One by one, 11 crystals of three elements can be calculated with TASK in VASP. The question is which of them has a minimum direct gap of 4.029 eV, within 0.100 eV. All geometries had first been relaxed with HSE06, a different method from the one used here.

The mean atomic masses of all candidates are known from the start:

\begin{tabular}{lrr}
\hline
candidate & structure & mean atomic mass (u) \\
\hline
LiTaO3 & R3c & 47.2 \\
GaBN2 & R3m & 27.1 \\
InAlN2 & Pna2\_1 & 42.5 \\
Ca2GeO4 & I4/mmm & 31.0 \\
Si3Ge3N8 & C2 & 29.6 \\
SrSnO3 & Imma & 50.9 \\
SiGeO4 & F-43m & 27.5 \\
ScTaO4 & P2/c & 48.3 \\
KTaO3 & cubic perovskite & 53.6 \\
Sr3CdO4 & Pm-3m & 54.9 \\
Mg5ZnO6 & P-6m2 & 23.6 \\
\hline
\end{tabular}

The search is guided by earlier results for crystals of three elements, in which a higher mean atomic mass usually came with a smaller minimum direct gap. We begin with ScTaO4. Its minimum direct gap comes out as 5.216 eV. The value is above the target, so the next choice is Sr3CdO4, with a higher mean atomic mass of 54.9 u, and it gives 1.923 eV. If the last two results are joined by a straight line, the target falls at a mean atomic mass of roughly 50.7 u. Of the remaining crystals, SrSnO3 (50.9 u) is nearest, and it yields 3.377 eV. After three runs, the search stops here. The pattern in the data, together with the rule behind the search, places the wanted mean atomic mass somewhere between 48.3 u and 50.9 u. None of the remaining candidates lies in that interval, and the best result so far is 3.377 eV, for SrSnO3.